At what biaxial strain in the (001) plane does the volume per atom of CoNi4Si10 (I4/mmm) come to 13.293 Å³, within 0.007 Å³? Calculations with MACE-MPA-0 in MACE answer this. The available settings are limited to -0.5, 0, +0.5 and +1 %.

Starting at 0 %, the result is 13.338 Å³. Our current value is too high, and stretching a crystal usually gives it more volume. The search therefore moves to −0.5 %, which gives 13.290 Å³. That is within the tolerance, so the search ends here. An interpolation between the runs puts exactly 13.293 Å³ at about −0.469 %.